Finding the right thickness of a film with (11-20) faces for a chosen mean nearest-neighbour distance in ZrAl (WC type)

We look for the thickness of a film with (11-20) faces that gives ZrAl (WC type) a mean nearest-neighbour distance of 2.9942 Å, within 0.0030 Å. Each run is an EAM calculation in LAMMPS. Runs were possible at a fixed set of settings only. These were 6.1, 7.7, 9.2 and 10.8 Å.

We start at 6.1 Å. The result is 2.9478 Å. With 7.7 Å, the value is 2.9734 Å. This setting comes next because the first run, at one end of the range, gave a value that was too low. Only one side was left to try. Right direction, too small a step. At 9.2 Å, further on, the result is 2.9945 Å. The target is reached, and the search ends after three runs.